The task is to find the share of Al replaced by In at which the lattice parameter b of Al6SbAs3P2 (Cm) reaches 12.94 Å, within 0.05 Å. We answer this with PBE calculations in the unnamed code. Runs can only be done at the following settings: 0, 16.7, 66.7, 83.3 and 100 %.

The first setting is 0 %, which gives 12.13 Å. The first run, at the outermost setting, gave a value that is too low. With that, the search can only move in one direction. Next comes 16.7 %, with a result of 12.28 Å.

A linear estimate from the last two runs points to about 90 %. We take 83.3 %, the closest available setting, and get 12.94 Å. The run at 83.3 % gives 12.94 Å, which is within tolerance. The search took three runs.